At what biaxial strain in the plane normal to [001] does the minimum direct gap of WSe2 (P6_3/mmc) reach 1.28 eV, within 0.02 eV? We answer this with PBE+D3(BJ) calculations in the unnamed plane-wave code. Runs are limited to 0, +0.6, +1.2, +1.8, +2.4 and +3 %, and no intermediate settings are available.

At 0 %, the starting point, the result is 1.57 eV. At the extreme setting used first, the value was too high. Settings on one side are therefore the only ones left, and +1.8 % was tried next. It gave 1.35 eV. A linear estimate from the last two results places the target near +2.37 %. We therefore run at +2.4 %, the closest available setting, and obtain 1.29 eV. This agrees with the target of 1.28 eV within the tolerance, and the search ends after three runs.

A summary of these runs, in the order in which they were performed, is given in the following table.

```
strain (%)  minimum direct gap (eV)
0                              1.57
1.8                            1.35
2.4                            1.29
```